Solving for biaxial strain in the (001) plane: the mean nearest-neighbour distance of Hf3Si3N8 (C2)

We look for the biaxial strain in the (001) plane that brings the mean nearest-neighbour distance of Hf3Si3N8 (C2) to 1.8040 Å within 0.0004 Å, using PBEsol in VASP. Only -0.5, 0, +0.5 and +1 % are available as settings for the runs.

The search begins at 0 %, which gives 1.7983 Å.

The current result is too low. We use the fact that stretching a crystal usually moves its atoms apart and choose +0.5 % as the next setting. This run gives 1.8012 Å.

A linear estimate puts the target at about +0.98 %. The closest available setting is +1 %, which yields 1.8041 Å.

With this run the target 1.8040 Å is met within the tolerance. The search is complete after three runs.

The following table collects the runs in the sequence in which they are carried out.

```
strain (%)  mean nearest-neighbour distance (Å)
0                                        1.7983
0.5                                      1.8012
1                                        1.8041
```